# Screening crystals of three elements for a target value of the band gap

Among 14 crystals of three elements, one is sought whose band gap equals 2.5 eV within 0.1 eV. The candidates are calculated one after the other with WC in GPAW 26.7.0. The crystal structures had been relaxed with PBEsol before these calculations.

The candidates are listed below together with their known mean atomic mass.

\begin{tabular}{lr}
\hline
candidate & mean atomic mass (u) \\
\hline
ScAlO3 (C2/m) & 23.99 \\
Si9GeSn2 (Cm) & 46.90 \\
TaVO5 (Pm) & 44.56 \\
TiTaCo6 (P-6m2) & 72.80 \\
Ba2PCl (R-3m) & 85.27 \\
Al2AsP (P3m1) & 39.96 \\
Cd2Ru2O7 (Fd-3m) & 49.00 \\
ScHfFe4 (F-43m) & 74.47 \\
VMn2Sn (Heusler) & 69.88 \\
RbMnF3 (cubic perovskite) & 39.48 \\
ZrHf3S8 (I-42m) & 73.60 \\
Mg6BiAs3 (R-3m) & 57.96 \\
Zn2BeS3 (Imm2) & 39.33 \\
NaNiF3 (Cmcm) & 27.74 \\
\hline
\end{tabular}

Among crystals of three elements, the band gap has in earlier results mostly fallen as the mean atomic mass rises, and the search is guided accordingly.

For Mg6BiAs3, the first candidate, the calculation gives 0.0 eV. Since the value is too low, a candidate with a lower mean atomic mass is chosen, namely ScAlO3 (23.99 u). The calculation gives 4.2 eV. The last two results suggest, by a linear estimate, a mean atomic mass of about 37.74 u. Zn2BeS3 is closest among those left, at 39.33 u. It yields 2.9 eV. The last two results, joined by a straight line, point to a mean atomic mass of about 44.05 u. The nearest candidate left is TaVO5 (44.56 u), which gives 0.8 eV. A straight line through the last two results puts the target at a mean atomic mass of about 40.33 u. Of the crystals left, Al2AsP comes nearest, with 39.96 u. It gives 1.1 eV. The result lies below the target. The next choice is therefore RbMnF3, whose mean atomic mass of 39.48 u is lower. Its result is 2.5 eV. This crystal is therefore the one sought, and the search ends.